Setting the lattice parameter c of HfS2 (CdI2 type) by share of Hf replaced by Sn

We looked for the share of Hf replaced by Sn that brings the lattice parameter c of HfS2 (CdI2 type) to 5.9308 Å (tolerance 0.0040 Å), calculating with r2SCAN+D3(BJ)-ATM in the unnamed code. Only 0, 25, 50, 75 and 100 % can be used as settings for the runs.

We started at 0 %, which gives 5.9187 Å. The opening run used the end setting and fell short. Only one side of the range is left to try, so the next run uses 50 %, giving 5.9719 Å. Between 0 % and 50 % the target must be crossed, so 25 % comes next. It gives 5.9298 Å. That is within the tolerance of the target, so the search stops here. Interpolated between the runs, 25.6 % would give 5.9308 Å exactly.